### Step by step: choosing the strain along [001] under uniaxial stress for a wanted density in Zr3HfO8 (Pmm2)

The task was to find the strain along [001] under uniaxial stress that brought the density of Zr3HfO8 (Pmm2) to 7.28 g/cm³, within 0.01 g/cm³. Each run was a PBEsol calculation done in VASP. We restricted ourselves to 0, +1, +2 and +3 %, because no calculations could be carried out at any other setting.

We started at +1 % and got 7.23 g/cm³.

We were too low at this stage. Since stretching a crystal usually lowers its density, we moved to 0 %, on the side that should correct this. That run gave 7.28 g/cm³. This was within the tolerance, so the search stopped here.